Which of 13 crystals that contain magnesium has a shear modulus of 22 GPa, within 1 GPa? This was determined by calculating the shear modulus of one candidate at a time in UPET with PET-MAD-S 1.6. From earlier calculations, volume per atom is available for every candidate and is given in the table below.

```
candidate	structure	volume per atom (Å³)
Mg2Ge2SeC2S	Fmm2	17.436
Mg3In3SiGe	Pm	22.731
Mg2Hg4Te3S3	P3m1	29.465
MgTiCu2Te4	I-4	28.720
MgSc3Ag4	Im-3m	19.730
Mg3Hg3Te4Se2	P3m1	32.178
Mg2Zn2TeSeS2	P1	24.207
Mg3In3Ge2	Pm	22.215
Mg5Cd3Se3S5	Cm	24.938
MgZn4Te3Se2	I-4m2	26.894
Mg2SiGeN4	Pc	11.182
NaMgSb	P4/nmm	27.200
Mg3Pd2	P-3m1	18.639
```

The choice was guided by a trend seen in earlier results for crystals that contain magnesium: a larger volume per atom mostly comes with a lower shear modulus.

Starting with Mg5Cd3Se3S5, a value of 18 GPa is found. The value is too low. A candidate with a smaller volume per atom, Mg2Zn2TeSeS2 at 24.207 Å³, was calculated next and yields 21 GPa. The search therefore stops here, since this is the crystal that was sought.